**Exercise: adjusting the pressure to set the minimum direct gap of Mg3PbS4 (R3m)**

We look for the pressure that brings the minimum direct gap of Mg3PbS4 (R3m) to 1.66 eV, with a tolerance of 0.01 eV, using PBEsol calculations in Quantum ESPRESSO. The set of available settings is limited to 0, 1.5, 3, 4.5 and 6 GPa.

The first calculation is made at 0 GPa and gives 1.69 eV.
At the extreme setting the value is too high. With no setting further out to try, the search has to continue on the opposite side, and 3 GPa is the next candidate. Its result is 1.63 eV.
A straight line through the last two runs reaches the target at about 1.5 GPa. The nearest available setting is 1.5 GPa, which gives 1.66 eV.
The target of 1.66 eV is met within the tolerance, and the search ends here.